The question was at which strain along [010] under uniaxial stress the volume per atom of AlIn3Sb3As (Pm) reaches 33.11 Å³, within 0.02 Å³. I answered it with PBE calculations in ABINIT 10.8.3. Runs are possible at 0, +1.2, +2.4 and +3.6 % and at no setting in between.

At +2.4 %, the first result was 33.24 Å³.
With the current value too high, and given that stretching a crystal usually gives it more volume, the sensible next step was 0 %. It produced 32.92 Å³.
A linear estimate from the last two runs gives about +1.4 %. Running at +1.2 %, the nearest setting available, gave 33.10 Å³.
This lands close enough to the target of 33.11 Å³, and the search ended after three runs.